Which strain along [001] under uniaxial stress gives ScGeSbSe4 (I-4m2) the uniaxial stress we want?

Calculations with r2SCAN, run in the unnamed plane-wave code, are used here to find the strain along [001] under uniaxial stress that brings the uniaxial stress of ScGeSbSe4 (I-4m2) to -1.58 GPa within 0.30 GPa. The search is confined to -2.4, -1.2, +1.2 and +2.4 %, as these are the only settings at which runs can be made.

The search opens at -2.4 %, with a result of -3.33 GPa. The result so far is too low, and physics points the way: more stretching needs more tensile stress. Moving accordingly to -1.2 % gives -1.56 GPa. Close enough: the search is complete.